Among 8 crystals of space group P6/mmm that contain boron, which one reaches an elastic constant C13 of 162.33 GPa, within 4.00 GPa? We calculate the elastic constant C13 with SevenNet-0 in SevenNet, candidate by candidate. Earlier calculations give the formation energy of each candidate. The table lists these values.

\begin{tabular}{lr}
\hline
candidate & formation energy (eV/atom) \\
\hline
LaLuRh6B4 & -0.713 \\
YPt6B2 & -0.650 \\
MgB2 & -0.155 \\
TiB2 & -1.096 \\
SrPt6B2 & -0.507 \\
CaPt6B2 & -0.541 \\
MoB2 & -0.368 \\
AlB2 & -0.072 \\
\hline
\end{tabular}

For crystals of space group P6/mmm that contain boron, formation energy and elastic constant C13 tend to move in opposite directions. A higher formation energy mostly means a lower elastic constant C13. This trend steers the search.

The first candidate is MgB2. Its elastic constant C13 comes out as 50.60 GPa.

The result is too low. YPt6B2 has a lower formation energy, namely -0.650 eV/atom. It comes out at 124.84 GPa.

Below the target, so we move to a lower formation energy. LaLuRh6B4 (-0.713 eV/atom) yields 162.48 GPa.

This is the crystal we were looking for. Its result matches the target, 162.33 GPa.